Setting thickness of a film with (010) faces to obtain a target density of states near the Fermi level for W2Mo (Cmmm)

The question was which thickness of a film with (010) faces gave W2Mo (Cmmm) a density of states near the Fermi level of 0.83 states/eV per atom, within 0.01 states/eV per atom. It was answered with calculations using PBE in CP2K. The set of settings at which runs could be made was restricted to 4.8, 9.5, 14.3 and 19.1 Å.

Starting at 9.5 Å, the calculated value was 0.98 states/eV per atom. Being too high, the first result alone did not indicate which way to move. A second run at 14.3 Å gave 0.85 states/eV per atom. The last step had gone the right way but not far enough, so the next run was made at 19.1 Å, further on. It gave 0.83 states/eV per atom. This met the tolerance, and no further runs were needed. In total, three runs were made.